Searching crystals of three elements for a given mean nearest-neighbour distance

This part of the data set asks which of 16 crystals of three elements has a mean nearest-neighbour distance of 2.7814 Å, within 0.0300 Å. The mean nearest-neighbour distance is calculated for one candidate at a time with PBEsol in GPAW.

The search uses the mean atomic mass of each candidate, already known and given in this table.

```
candidate           mean atomic mass (u)
Cd3HgS4 (P-43m)                     83.3
Zr6Al16Co7 (Fm-3m)                  48.0
GaIn7As8 (Pmm2)                     92.1
LiTlGe (P6_3mc)                     94.6
InCuCl4 (R-3m)                      53.4
CuRh2O4 (spinel)                    47.6
AlCoCu2 (P4mm)                      53.3
CuAu2Sn3 (P-6m2)                   135.6
Si3GeSn2 (I-4m2)                    65.7
CuAg5Sn2 (Pm)                      105.0
Cd4As2S (P3m1)                      90.2
InAlN2 (P-4m2)                      42.5
GaAlAs2 (Pm)                        61.6
CdHg2Se3 (Cmc2_1)                  125.1
Hf3Zn2Au (P-3m1)                   143.9
BaTaS3 (P6_3/mmc)                   82.9
```

For crystals of three elements, the mean atomic mass and the mean nearest-neighbour distance have mostly risen together in earlier results. Those with a higher mean atomic mass tend to have a larger mean nearest-neighbour distance, and this guides the choice.

1. For the first candidate, Si3GeSn2, the calculation gives 2.5140 Å.
2. Too low, so the next choice is LiTlGe, whose mean atomic mass is higher (94.6 u). The result is 2.7744 Å.

It matches the target of 2.7814 Å, so the search ends here.